To find the strain along [11-20] under uniaxial stress at which HfTaSi2 (R-3m) has a transverse strain of -0.7 % (within 0.1 %), I ran PBEsol calculations in VASP. Calculations can only be done at -2, -1, +1 and +2 %.

I started at -1 %, which gives 0.4 %.

So far the value is too high. The next setting follows from the fact that a crystal that is stretched in one direction usually shrinks across it, which points to +2 %. Its result is -0.8 %.

With this result inside the tolerance, the search is complete after two runs.